Search among crystals with the antifluorite structure for a given longitudinal speed of sound

Among 8 crystals with the antifluorite structure, one with a longitudinal speed of sound of 4.86 km/s within 0.10 km/s is sought. optB86b-vdW calculations in VASP, one candidate at a time. The candidates with their known mean atomic mass:

| candidate | mean atomic mass (u) |
|---|---|
| Rh2Sb | 109.19 |
| Al2Cu | 39.17 |
| Ga2Au | 112.14 |
| Al2Ni | 37.55 |
| Co2P | 49.61 |
| Al2Ru | 51.68 |
| Rh2As | 93.58 |
| Ga2Pt | 111.51 |

Previous results for crystals with the antifluorite structure mostly pair a higher mean atomic mass with a lower longitudinal speed of sound, and candidates are chosen accordingly.

Ga2Pt first. Its longitudinal speed of sound comes out as 3.72 km/s. Since the target is undershot, the next candidate is Rh2As, whose mean atomic mass is lower at 93.58 u, and it returns 5.50 km/s. The result is too high, which points to a higher mean atomic mass. The next candidate is therefore Rh2Sb, with a mean atomic mass of 109.19 u, and it gives 4.90 km/s. Close enough to 4.86 km/s, so this is the crystal sought.